MnNi2Pt (Pmm2): reaching a target density by varying the biaxial strain in the (010) plane

At which biaxial strain in the (010) plane does the density of MnNi2Pt (Pmm2) reach 12.19 g/cm³, within 0.01 g/cm³? We answer this with calculations using PBE in the unnamed code. Only a fixed set of settings is available. These are -2.4, -1.6, -0.8 and 0 %.

We begin with 0 %. This gives 12.01 g/cm³.

The result so far is too low. We know that stretching a crystal usually lowers its density. So the next run uses -0.8 %. It gives 12.10 g/cm³.

Draw a straight line through the last two results. It meets the target near -1.60 %. The closest setting we can use is -1.6 %, which gives 12.19 g/cm³.

The value lies within the tolerance. We stop after three runs.